We want the biaxial strain in the (0001) plane at which the minimum optical phonon frequency of LiRuN (P6_3mc) comes to 35.09 cm⁻¹, give or take 0.60 cm⁻¹. Calculations with SevenNet-0 in SevenNet should tell us. We can run the calculations at 0, +0.8, +1.6 and +2.4 % and at no other settings.

We start at +1.6 % and get 33.59 cm⁻¹. This falls short of the target, but from one run the direction is unclear. A run at 0 % gives 23.15 cm⁻¹. The last step went the wrong way, so the next run is on the other side, at +2.4 %. It gives 35.21 cm⁻¹. That is inside the tolerance, so the search stops here after three runs. Exactly 35.09 cm⁻¹ would fall at about +2.341 %, going by interpolation between the runs.